The task is to find the strain along [0001] under uniaxial stress at which WC (WC type) has a uniaxial stress of −17.8 GPa, to within 2.0 GPa. Each run uses MACE-MPA-0 in MACE 0.3.16. Runs can only be done at -2.4, -1.2, +1.2 and +2.4 %. Nothing in between is available.

At +1.2 %, the first calculation yields 9.4 GPa. So far the result is too high. It is known that more stretching needs more tensile stress. This points to −1.2 % as the next setting, and it gives −9.1 GPa.

From a linear estimate through the last two points, the target lies near −2.3 %. The closest available setting, −2.4 %, yields −18.2 GPa. This meets the tolerance, which ends the search after three runs.

All runs from this section appear below in the order of calculation.

| strain (%) | uniaxial stress (GPa) |
|---|---|
| 1.2 | 9.4 |
| −1.2 | −9.1 |
| −2.4 | −18.2 |